The aim was to find which of 13 films with (11-20) faces has an electron affinity of 4.038 eV, within 0.030 eV. Candidates were calculated one after another using r2SCAN+D3(BJ) in GPAW 26.7.0. The geometries come from an earlier relaxation with PBE. The following table reports, for each candidate, the band gap obtained in earlier calculations.

```
candidate	crystal structure	film	band gap (eV)
AlGaSbAs(11-20)	P3m1	8.5 Å	1.437
LiGaSe2(11-20)	R3m	4.1 Å	3.019
Cd2AsCl(11-20)	P3m1	4.5 Å	2.101
Al2CS(11-20)	R3m	3.5 Å	2.224
InN(11-20)	wurtzite	9.0 Å	0.557
Al5Ga5Sb4As6(11-20)	–	10 Å, Sb at the surface	0.647
Al5Ga5As6P4(11-20)	–	10 Å, P at the surface	1.153
Ga4SbAsP2(11-20)	–	8 Å, As at the surface	1.502
AlB2AsP2(11-20)	P3m1	3.5 Å	1.796
GaInAsP(11-20)	P3m1	8.3 Å	1.739
Ga4BiSbP2(11-20)	–	8 Å, Bi at the surface	1.202
ZnCdTe2(11-20)	R3m	9.0 Å	1.949
GaIn2As3(11-20)	P3m1	8.6 Å	1.173
```

Earlier results for films with (11-20) faces show that those with a larger band gap mostly have a smaller electron affinity. This trend guides the choice of candidates.

ZnCdTe2(11-20) was calculated first and gave an electron affinity of 3.617 eV. To raise the result, the next candidate needed a smaller band gap. Ga4SbAsP2(11-20), with 1.502 eV, gave 3.904 eV. A linear estimate from the last two results places the target near a band gap of 1.293 eV. The closest remaining candidate is Ga4BiSbP2(11-20) (1.202 eV), which gave 3.662 eV. The result for Ga4BiSbP2(11-20) moved away from the target, against the rule of thumb. So the band gap is not all that counts. Since the value was below the target, we chose a crystal with a smaller band gap. The choice was Al5Ga5Sb4As6(11-20), at 0.647 eV, which gave 4.212 eV. The value was too high. The next candidate, Al5Ga5As6P4(11-20), has a larger band gap of 1.153 eV, and it gave 4.392 eV. With Al5Ga5As6P4(11-20), the result moved away from the target. This shows that the band gap is not the whole story. With the result above the target, we turned to GaIn2As3(11-20), whose band gap of 1.173 eV is larger. It yielded 4.026 eV. It is therefore the crystal that was looked for. The search required six runs.